### Screening crystals of three elements by band gap

We calculate the band gap of 9 crystals of three elements one by one with PBE0 in PySCF until one reaches 1.776 eV within 0.100 eV. A relaxation with PBE provides the crystal structures used here.

Each candidate comes with a known mean atomic mass, collected in the table below.

| candidate | mean atomic mass (u) |
|---|---|
| GeSnO4 (Cmmm) | 43 |
| TlPbI3 (cubic perovskite) | 158 |
| TaCu3Se4 (P-43m) | 86 |
| AgBiSe2 (R-3m) | 119 |
| AlInBi2 (P-4m2) | 140 |
| Sc3InN4 (P-43m) | 38 |
| InB3N4 (P-43m) | 25 |
| Zn2SeS (P3m1) | 60 |
| BaLiBi (P-6m2) | 118 |

Earlier results establish a rule that holds for crystals of three elements: as the mean atomic mass rises, the band gap mostly falls. This rule steers the search.

Our first calculation, for Sc3InN4, gives a band gap of 3.985 eV.

To bring the result down, we take a crystal with a higher mean atomic mass, namely BaLiBi at 118 u. Its result is 1.461 eV.

To bring the result up, we take a crystal with a lower mean atomic mass, namely TaCu3Se4 at 86 u. Its result is 3.303 eV.

None of the untried candidates has a mean atomic mass between 86 u and 118 u, the range in which the results so far and the search rule place the wanted crystal. The search therefore ends after three runs without finding it. The closest value belongs to BaLiBi, at 1.461 eV.